Finding the thickness of a film with (101) faces that gives PtS (P4_2/mmc) a set mean nearest-neighbour distance

Target: a mean nearest-neighbour distance of 2.2971 Å for PtS (P4_2/mmc), within 0.0008 Å. Calculations with PET-MAD-S 1.6 in UPET search over thickness of a film with (101) faces. The search is limited to runs at 9.2, 12.2, 15.3 and 18.3 Å.

The search starts at 12.2 Å and gets 2.2921 Å.

The value falls short of the target, and the right direction is not yet clear. At 9.2 Å, the result is 2.2845 Å.

That step went the wrong way. Crossing to the other side, at 18.3 Å, gives 2.3011 Å.

The target lies between the results at 12.2 Å and 18.3 Å, so 15.3 Å is next. It gives 2.2974 Å.

That meets the target of 2.2971 Å within tolerance. The search stops here, after four runs.

The table below lists each run in the order it was made.

```
thickness (Å)  mean nearest-neighbour distance (Å)
12.2                                        2.2921
9.2                                         2.2845
18.3                                        2.3011
15.3                                        2.2974
```